At which strain along [1-100] under uniaxial stress does the band gap of La2SO2 (P-3m1) come to 2.94 eV, within 0.01 eV? Calculations with PBEsol in VASP give the answer. Keep in mind that runs exist for -3, -2, -1 and 0 % only.

At 0 %, the first run gives 2.97 eV.

With the first run at the edge of the range and its value too high, there is just one direction left. We continue with −1 % and obtain 2.94 eV.

Since this is within the tolerance, the search is complete.